### Biaxial strain in the (100) plane as a means to set the density of Zn3Se2S (Cmc2_1)

At which biaxial strain in the (100) plane does the density of Zn3Se2S (Cmc2_1) come to 5.271 g/cm³, within 0.010 g/cm³? This is answered with PBEsol in Quantum ESPRESSO 7.5. The available runs are limited to -4.5, -3, -1.5 and 0 %.

Starting at 0 %, the value is 5.029 g/cm³. So far the value is too low. It is known that stretching a crystal usually lowers its density. The search therefore moves to −3 %, which gives 5.199 g/cm³. A linear estimate from the last two runs puts the target near −4.3 %. The closest available setting is −4.5 %, which gives 5.274 g/cm³. This lies close enough to the target of 5.271 g/cm³. The search stops after three runs.